Candidates from a set of 11 bismuth-doped crystals are calculated in turn, with MACE-MPA-0 in MACE, until one has a change in volume per atom within 0.20 % of 3.61 %. The distance to the site's neighbours of each candidate is known from earlier calculations and is listed below.

| candidate | crystal structure | defect | mean distance to neighbours (Å) |
|---|---|---|---|
| Ba2ZrO4 | I4/mmm | Bi-doped, cell of 35 atoms | 2.239 |
| MgGeN2 | P3m1 | Bi-doped, −0.5% biaxial strain in the (0001) plane, cell of 36 atoms | 2.104 |
| Cd5Hg2Te6Se | Imm2 | Bi-doped, cell of 28 atoms | 2.874 |
| SiGe2Sn | R3m | Bi-doped, +3% biaxial strain in the (0001) plane, cell of 28 atoms | 2.736 |
| ZrO2 | P4_2/nmc | Bi-doped, cell of 24 atoms | 2.270 |
| Mg2TiGeO6 | R3 | Bi-doped, cell of 40 atoms | 2.160 |
| Ga4SnSb2Te | I-42m | Bi-doped, cell of 32 atoms | 2.770 |
| Mg3Zn2CdO6 | P3m1 | Bi-doped, cell of 36 atoms | 2.332 |
| Be4Te3Se | P-43m | Bi-doped, cell of 32 atoms | 2.474 |
| Hf2SiGeO8 | I-4 | Bi-doped, cell of 24 atoms | 2.352 |
| Ba2SrTi3O9 | P3m1 | Bi-doped, cell of 30 atoms | 2.184 |

For bismuth-doped crystals, earlier results indicate that the change in volume per atom is mostly smaller where the distance to the site's neighbours is larger. This serves as a guide.

1. The calculation for Bi-doped Mg3Zn2CdO6, the first candidate, yields 4.49 %.
2. The value lies above the target. Next comes Bi-doped Be4Te3Se, which has a larger distance to the site's neighbours, namely 2.474 Å, and gives 0.31 %.
3. A linear estimate places the target at a distance to the site's neighbours of about 2.362 Å. Among those not yet calculated, Bi-doped Hf2SiGeO8 comes closest with 2.352 Å. It yields 3.71 %.

This is the crystal sought. The search ends after three runs.